In this example we have 9 crystals of space group C2/m and want to find one whose density is 6.447 g/cm³, within 0.100 g/cm³. The density is calculated for one candidate at a time, using PET-OMat-S+D3(BJ) in UPET.

To guide the search, we use the mean atomic mass, which is already known for every candidate and is listed in the following table.

```
candidate     mean atomic mass (u)
ZrHfSn2Se4S4                 79.27
CaCdBr4                      78.68
AlGaS3                       38.58
Bi4Te3                      174.10
Sb2Te2S                     106.16
CaCdI4                      110.01
CuSbCl4                      54.52
CaCdCl4                      49.05
Zr4HfPtS12                   62.40
```

For crystals of space group C2/m, earlier results suggest that a higher mean atomic mass usually goes together with a higher density. This gives us a useful hint about which candidate to try next.

1. The first candidate is CaCdCl4, and the calculation gives a density of 3.099 g/cm³.
2. That falls short of the target, so we move to a higher mean atomic mass and calculate CaCdI4 (110.01 u). The result is 4.854 g/cm³.
3. Estimate by straight line: mean atomic mass ≈ 165.34 u. Next Bi4Te3 (174.10 u): 8.541 g/cm³.

This is where the search finishes, and it finishes without finding the crystal we wanted. From what we have learned so far, and following the rule behind the search, its mean atomic mass ought to fall between 110.01 u and 174.10 u. None of the remaining candidates has a mean atomic mass in that interval, so no further runs are needed. For reference, the best result came from CaCdI4, at 4.854 g/cm³.